Search among crystals that contain silicon for a specified minimum direct gap

A minimum direct gap of 1.4 eV, to within 0.1 eV, is sought among 11 crystals that contain silicon. One candidate at a time is calculated with PBE in VASP 6.6.1. Earlier calculations have given the mean nearest-neighbour distance for every candidate. These values are collected below.

| candidate | mean nearest-neighbour distance (Å) |
|---|---|
| LaAlSi2O7 (C2/m) | 1.72 |
| HfSi3O8 (C2) | 1.65 |
| SiC3 (R3m) | 1.65 |
| SiGe5 (Imm2) | 2.45 |
| Si7Ge (Pmm2) | 2.37 |
| ZrSiGeS6 (P2) | 2.20 |
| TaSi2SbO8 (I-4m2) | 1.74 |
| TaSi2BiO8 (I-4m2) | 1.75 |
| Si3N4 (I-43d) | 1.76 |
| Mg2SiGeO6 (Cc) | 1.76 |
| Zr2HfSiO8 (I-4) | 1.89 |

The choice is guided by earlier results for crystals that contain silicon, in which the minimum direct gap is mostly smaller where the mean nearest-neighbour distance is larger.

For LaAlSi2O7, the first candidate, a minimum direct gap of 4.4 eV is calculated.

The value exceeds the target. Next, ZrSiGeS6 is chosen for its larger mean nearest-neighbour distance (2.20 Å), and 1.4 eV is obtained.

The crystal looked for is thus identified, its result matching the target of 1.4 eV.